Which of the 8 crystals that contain indium has a bulk modulus of 46 GPa, to within 6 GPa? The bulk modulus is calculated for one candidate at a time with PBEsol in VASP 6.6.1.

The candidates and their volume per atom, as found in earlier calculations, are as follows.

```json
[
  {"candidate": "InBr", "structure": "Cmcm", "volume per atom (Å³)": 30.3},
  {"candidate": "ScGa2In3N6", "structure": "C2/m", "volume per atom (Å³)": 11.3},
  {"candidate": "ScIn2Cu3O6", "structure": "P-3m1", "volume per atom (Å³)": 13.3},
  {"candidate": "HfIn3N4", "structure": "Pm-3m", "volume per atom (Å³)": 12.6},
  {"candidate": "AlInAs2", "structure": "P4/mmm", "volume per atom (Å³)": 20.5},
  {"candidate": "ZnIn2Se4", "structure": "P-42m", "volume per atom (Å³)": 26.6},
  {"candidate": "LuZnInNi", "structure": "F-43m", "volume per atom (Å³)": 16.9},
  {"candidate": "AlInAsP", "structure": "Pmm2", "volume per atom (Å³)": 24.0}
]
```

For crystals that contain indium, earlier calculations indicate that a lower bulk modulus mostly accompanies a larger volume per atom. The candidates are ranked accordingly.

The first candidate is HfIn3N4, with a calculated bulk modulus of 182 GPa. Since the value is too high, InBr is tried next because of its larger volume per atom of 30.3 Å³. Its result is 23 GPa. A linear estimate from the last two results suggests a volume per atom of roughly 27.7 Å³. The nearest remaining candidate is ZnIn2Se4, at 26.6 Å³, which yields 39 GPa. A straight line through the last two results puts the target at a volume per atom of about 25.0 Å³. Of the remaining candidates, AlInAsP comes closest (24.0 Å³), and it gives 70 GPa. After four runs, the workflow stops without finding a suitable crystal. The rule that guided the search, taken together with the values obtained, places the required volume per atom between 24.0 Å³ and 26.6 Å³. No untried candidate lies within that interval. The nearest value came from ZnIn2Se4, with 39 GPa.